In this section I try to find which of 9 crystals of space group R-3m has a mean nearest-neighbour distance of 2.415 Å to within 0.030 Å, calculating the mean nearest-neighbour distance of one candidate after another with MACE-MPA-0 in MACE 0.3.16. Since the mean atomic mass is already available for every candidate, it is given in the following table.

```
candidate  mean atomic mass (u)
CaAg4Bi2                    127
Sn2Se3S                      84
MnCoS2                       44
Na4HgP2                      51
Al6C3O2                      21
ScSiO                        30
YSc2Al2N5                    30
TaNb2VN4                     59
KYS2                         48
```

The choice of candidates was guided by earlier results for crystals of space group R-3m, which show that those with a higher mean atomic mass mostly have a larger mean nearest-neighbour distance as well. The first candidate is Na4HgP2, whose mean nearest-neighbour distance comes out as 2.699 Å. The result is too high, which points to a lower mean atomic mass. The next candidate is therefore ScSiO, with a mean atomic mass of 30 u, and it gives 2.203 Å. A linear estimate from the last two results places the target near a mean atomic mass of 39 u. Among the candidates left, MnCoS2 is closest at 44 u, and its result is 2.425 Å. This meets the target of 2.415 Å within the tolerance, so the search ends with this crystal after three runs.